## Matching a required band gap within crystals that contain gallium

For 15 crystals that contain gallium I look for a band gap of 1.1 eV, allowing 0.2 eV. The band gap is calculated in the unnamed code with HSEsol, one candidate after another. The structures used here had been relaxed beforehand with PBE, not with the method of the calculations themselves.

Each candidate's mean atomic mass is given below. These values are known before the search starts.

```
candidate,mean atomic mass (u)
Al3GaInAs5 (R3m),64.0
Gd2AlGaO6 (R-3),50.7
GaBPN (P3m1),31.4
GaP (zinc blende),50.3
GaAlN2 (Cm),31.2
YScGaN3 (C2/c),40.9
Al4GaAs4P (R3m),50.8
Ga2HgS4 (P-42m),66.9
ZnGa2PbO6 (P-6m2),50.8
Ga3InN4 (P3m1),47.5
AlGaIn2N4 (I-4),47.8
Al4Ga4SiGe3O20 (P1),29.8
AlGa2In3N6 (Cm),49.6
GaInSbAs (P3m1),95.3
Ga2SbP (F-43m),73.0
```

Among crystals that contain gallium, a higher mean atomic mass has mostly gone with a smaller band gap in earlier results. I let this guide which candidate to try.

For Gd2AlGaO6, the first candidate, the result is 6.3 eV.

Too high. I therefore pick GaInSbAs, whose mean atomic mass is higher at 95.3 u, and obtain 0.0 eV.

Too low. I therefore pick Ga2SbP, whose mean atomic mass is lower at 73.0 u, and obtain 0.0 eV.

That is too low, so I turn to a crystal with a lower mean atomic mass: Al3GaInAs5, whose mean atomic mass is 64.0 u. It gives 1.0 eV.

This crystal fits 1.1 eV, and it ends the search after four runs.